# YSc5N6 (P2/m): finding the share of Sc replaced by Al that gives the wanted lattice parameter a

For YSc5N6 (P2/m), which share of Sc replaced by Al gives a lattice parameter a of 5.560 Å? A result within 0.006 Å counts. We find out with PET-MAD-S 1.6+D3(BJ) in UPET 0.3.1. The calculations can be done at 0, 20, 60, 80 and 100 %. No other settings are available.

Our first setting is 100 %. It gives 5.156 Å. The first run sat at one end of the settings, and the value was too low. There is nowhere to go but the other way. So the next run uses 80 %, which gives 5.319 Å. A straight line through the last two runs reaches the target at about 50 %. The nearest available setting is 60 %. It gives 5.496 Å.

Right direction, not far enough. We continue to 20 % and get 5.548 Å. That step went the right way, but not far enough. The next run is at 0 %, further on. It gives 5.563 Å. The search ends here, after five runs, since this result meets the target within the tolerance. If we interpolate between the runs, the value hits exactly 5.560 Å at about 4.0 %.

Below is a list of every run just described, kept in the order they were carried out.

| share replaced (%) | a (Å) |
|---|---|
| 100 | 5.156 |
| 80 | 5.319 |
| 60 | 5.496 |
| 20 | 5.548 |
| 0 | 5.563 |